This brief searches 13 crystals that contain nitrogen for a band gap of 2.85 eV within 0.10 eV. Candidates are calculated one by one with revPBE in VASP. The geometries used were relaxed with PBE in advance.

Listed below is the mean atomic mass of each candidate, known beforehand.

```
candidate         mean atomic mass (u)
NbMoN2 (P-6m2)                    54.2
TaMoCN (P3m1)                     75.7
Zr3Si3N8 (P-6)                    33.6
Ti2CN (R-3m)                      30.4
Y2GaBN4 (Cm)                      39.3
Al3In2BN6 (P3m1)                  33.8
GeSn2N4 (I-42d)                   52.3
HfAlN2F (P-6m2)                   50.5
Si2GeN4 (P2_1/m)                  26.4
Al3Ga2BN6 (P3m1)                  26.3
B2PN (P-4m2)                      16.7
ZrHfTaN3 (P-3m1)                  82.1
ZrHfVN3 (P-3m1)                   60.4
```

Earlier results suggest that, within crystals that contain nitrogen, the band gap is mostly smaller where the mean atomic mass is higher. This informs the next choice. Starting with Zr3Si3N8, the calculated band gap is 2.17 eV. The last result is too low, so a crystal with a lower mean atomic mass comes next: Al3Ga2BN6, at 26.3 u. It gives 2.85 eV. The result is close enough to the target, and the search among crystals stops here.